Target: a maximum zone-centre phonon frequency without LO shift of 889.3 cm⁻¹, within 30.0 cm⁻¹. The candidates are 10 crystals that contain caesium. Their maximum zone-centre phonon frequency without LO shift is calculated one by one with PBEsol in the unnamed code. The bulk modulus of every candidate is known from earlier calculations. It is listed below.

```
candidate    structure  bulk modulus (GPa)
CsAg2I3           Cmcm                  11
Cs2NaCuO2         C2/m                  11
Cs2LiLaF6        Fm-3m                  35
Cs2CuAgO2         C2/m                  22
Cs2Pb2I3Br3       Pmmm                  19
Cs2PdC2          P-3m1                  33
Cs3NbO8          I-42m                  30
CsRbO2            Imm2                  26
Cs5RbI6          P-3m1                  10
Cs2GePbI6        Fm-3m                  19
```

The candidates are crystals that contain caesium. For such crystals that contain caesium, earlier results link a higher bulk modulus with a higher maximum zone-centre phonon frequency without LO shift in most cases. The choice relies on this link.

The opening candidate is Cs2GePbI6, with a result of 125.9 cm⁻¹.

Too low. The next pick is Cs2PdC2, whose bulk modulus is higher, at 33 GPa. The result is 1826.0 cm⁻¹.

Drawn straight through the last two results, the line meets the target near 25 GPa in bulk modulus. CsRbO2 comes nearest of the rest, at 26 GPa. The value is 833.0 cm⁻¹.

That is too low. The next candidate has a higher bulk modulus. It is Cs3NbO8, with a bulk modulus of 30 GPa. It gives 908.8 cm⁻¹.

This is the crystal sought. The search is complete.